# Sifting through crystals of space group Pmm2 in pursuit of a given minimum direct gap

The task is to find, among 10 crystals of space group Pmm2, one with a minimum direct gap of 4.99 eV, give or take 0.10 eV. Candidates are calculated one by one with PBE0 in VASP. Before any of these values were calculated, the structures were relaxed using r2SCAN. The mean atomic mass of each candidate is already known, and is listed below.

```
candidate    mean atomic mass (u)
Al4Sb3P                        63
Sr2TiSnO6                      44
Ga4Sb3P                        84
Ba3HfTi2O9                     55
In3AsP2                        80
Sr2HfTiO6                      50
CdHgTeS                       118
AlGa3Sb2As2                    79
Sr2HfPbO6                      66
Ba2TiPbO6                      63
```

Looking at earlier results for crystals of space group Pmm2, a higher mean atomic mass generally comes with a smaller minimum direct gap. This trend, limited to crystals of space group Pmm2, shapes the search.

We start with Ga4Sb3P, which gives 1.50 eV. The last result is too low. Going to a lower mean atomic mass means Sr2HfTiO6, with 50 u, and its result is 4.90 eV. That settles it: this is the crystal that meets the target of 4.99 eV.